This section determines the biaxial strain in the (100) plane required for MnAl2Ni (P4/mmm) to reach a density of 5.706 g/cm³ within 0.010 g/cm³. All runs were performed in VASP at the PBE level. Calculations are available only at -4.5, -3, -1.5 and 0 %.

The first run, at 0 %, gave 5.525 g/cm³. Because stretching a crystal usually lowers its density, a result that is too low indicates on which side the next setting lies. -1.5 % was therefore run, giving 5.622 g/cm³. A straight line through the last two runs reaches the target at about -2.8 %. The nearest available setting, -3 %, gave 5.703 g/cm³. The target of 5.706 g/cm³ is thereby met within the tolerance, and the search was stopped.